At which share of Se replaced by Te does the work function of ZrTiSe4 (single layer) come to 5.23 eV, within 0.05 eV? This is found out here by a series of calculations with PBEsol, carried out in GPAW 26.7.0. The choice of settings is limited, since a run can be set up only at 0, 37.5, 87.5 and 100 %.

To begin with, a calculation is made at 100 %. It gives 4.94 eV.

A value that is too low was found at the first setting, which lies at the edge of the available range. All remaining candidates are on one side of it. 37.5 % is therefore chosen, and the result is 5.10 eV.

Since the last step was in the right direction but too short, the next run is made at 0 %, further along. It gives 5.34 eV.

No available setting gives a result within the tolerance. The target, 5.23 eV, falls between the results of 0 % and 37.5 %, which are adjacent settings. Of these, 0 % comes closest, with 5.34 eV. If a straight line is drawn between the two results, it meets the target at roughly 17 %.